A bulk modulus of 85 GPa, within 6 GPa, is the target of this search among 15 crystals that contain aluminium. For each candidate, the bulk modulus is obtained from a separate r2SCAN calculation in the unnamed plane-wave code. The volume per atom of each candidate, known from earlier calculations, is listed below.

```json
[
  {"candidate": "Sc2Al4FeGe2 (I4/mmm)", "volume per atom (Å³)": 16.9},
  {"candidate": "ZrAlC2 (R-3m)", "volume per atom (Å³)": 11.5},
  {"candidate": "Sc3AlN4 (R-3m)", "volume per atom (Å³)": 10.6},
  {"candidate": "Y2AlGaO6 (R3)", "volume per atom (Å³)": 10.6},
  {"candidate": "TiAl2Ag (P4/mmm)", "volume per atom (Å³)": 16.1},
  {"candidate": "Al6Sb3As2P (P3m1)", "volume per atom (Å³)": 25.6},
  {"candidate": "AlNi2W (Heusler)", "volume per atom (Å³)": 12.6},
  {"candidate": "Al3GaPt2 (Pn-3m)", "volume per atom (Å³)": 17.2},
  {"candidate": "Sc2AlN3 (Immm)", "volume per atom (Å³)": 10.4},
  {"candidate": "Sc4Al3Cu (Im-3m)", "volume per atom (Å³)": 18.9},
  {"candidate": "Al4Ni3Rh (P4/mmm)", "volume per atom (Å³)": 12.2},
  {"candidate": "ScAlSi2O7 (C2)", "volume per atom (Å³)": 10.4},
  {"candidate": "InAlN2 (P4/mmm)", "volume per atom (Å³)": 10.7},
  {"candidate": "AlCo (CsCl type)", "volume per atom (Å³)": 11.3},
  {"candidate": "GaAlAs2 (P4/mmm)", "volume per atom (Å³)": 18.6}
]
```

In earlier results for crystals that contain aluminium, the bulk modulus is mostly lower when the volume per atom is larger. The selection of candidates is based on this.

The calculation of Y2AlGaO6 is carried out first and gives 151 GPa.

A larger volume per atom is sought in the next candidate because the last result lies above the target. This leads to TiAl2Ag, with 16.1 Å³, which gives 119 GPa.

This result is above the target, so a crystal with a larger volume per atom is taken next: GaAlAs2, whose volume per atom is 18.6 Å³. It gives 86 GPa.

With this result inside the tolerance, the crystal is identified as the one sought, after three runs.